## Finding a target volume per atom within crystals of four elements

The task is to find, among 16 crystals of four elements, a crystal whose volume per atom is 25.93 Å³, within 0.60 Å³. Each candidate is calculated in turn with WC as implemented in SIESTA 5.4.2. The mean atomic mass of each candidate is already known and is listed below.

```
candidate           mean atomic mass (u)
MgPb2Se2S (P3m1)                  104.78
NaLiBi2O6 (R3)                     54.39
Li2ZnCdP2 (R3m)                    42.27
Mg2ZnCuO4 (R3m)                    30.19
Hf2GeSnO8 (Cmm2)                   56.36
TiVPb2O6 (P4/mmm)                  60.92
BaCaZr2O6 (Amm2)                   45.59
AlGaSbAs (Pm)                      73.35
Ga5InSb3As3 (Cm)                   87.79
BaZr2SnO6 (Amm2)                   53.45
NbSnPb2O6 (I4/m)                   72.20
Li2AgHF2 (P-3m1)                   26.79
TiSiN2O (Cc)                       23.99
InCdS2Cl (P2/m)                    65.36
Li2HfCoP2 (P-4m2)                  52.21
Sr3TiNb2O9 (P-3m1)                 42.70
```

Earlier results for crystals of four elements show that those with a higher mean atomic mass mostly have a larger volume per atom. This tendency guides the choice among the candidates. We start with BaZr2SnO6, which gives 14.60 Å³. The value falls short of the target, so we turn to a higher mean atomic mass and calculate Ga5InSb3As3 (87.79 u), which yields 26.99 Å³. This is too high, so a crystal with a lower mean atomic mass comes next: NbSnPb2O6, whose mean atomic mass is 72.20 u. It gives 13.99 Å³. The result lies below the target. Moving to a higher mean atomic mass, we calculate AlGaSbAs (mean atomic mass 73.35 u) and find 26.30 Å³. This crystal matches the target of 25.93 Å³ within the tolerance and is the one that was looked for.